**Which of the crystals that contain gallium has the band gap I was after**

Which of 14 crystals that contain gallium has a band gap of 1.38 eV, within 0.20 eV? I worked through them one at a time with r2SCAN calculations in VASP 6.6.1. Before these calculations, the geometries had already been relaxed with PBE. Here are the candidates with their known mean atomic mass:

\begin{tabular}{lr}
\hline
candidate & mean atomic mass (u) \\
\hline
LiGaO2 (P4/mmm) & 27.2 \\
LaYAlGaO6 (R3) & 42.1 \\
GaPb (R-3m) & 138.5 \\
GaIn2Sb3 (Imm2) & 110.8 \\
GaNi6SnP (P-6) & 63.5 \\
AlGa4P5 (R3m) & 46.1 \\
Ga5As4P (R3m) & 67.9 \\
GaIn3N4 (P6\_3mc) & 58.8 \\
K3GaSe3 (P2\_1/c) & 60.6 \\
AlGaCu2O4 (P-3m1) & 36.0 \\
Ga2SiGeO7 (Cm) & 32.0 \\
Ga4AsPN2 (P3m1) & 51.6 \\
GaB2Sb3 (P3m1) & 76.1 \\
Sc3GaO6 (R-3) & 30.1 \\
\hline
\end{tabular}

I chose the next candidate using a trend from earlier results: for crystals that contain gallium, a higher mean atomic mass mostly means a smaller band gap.

For Ga2SiGeO7, my first candidate, the band gap is 3.12 eV.

Since the value is too high, the next choice is GaNi6SnP, whose mean atomic mass is higher at 63.5 u. The result is 0.00 eV.

Fitting a straight line to the last two results, the target should be at a mean atomic mass of roughly 49.6 u. The closest remaining candidate is Ga4AsPN2 (51.6 u), which gives 0.00 eV.

That is too low. The next candidate has a lower mean atomic mass. It is AlGaCu2O4, at 36.0 u, and it gives 1.51 eV.

This crystal is the one I was searching for.